Adjusting the pressure to obtain a target elastic constant C44 for Li2S (antifluorite)

To locate the pressure giving an elastic constant C44 of 41.18 GPa (within 0.90 GPa) for Li2S (antifluorite), a series of PBEsol calculations was run in Quantum ESPRESSO. The grid of settings comprised 0, 5, 10, 15 and 20 GPa only.

Starting at 10 GPa, we obtained 45.86 GPa.

As the first result lay above the target and its dependence on the setting was not yet known, the next run was made at 5 GPa. This gave 41.25 GPa. This lay close enough to the target of 41.18 GPa, and the search stopped after two runs.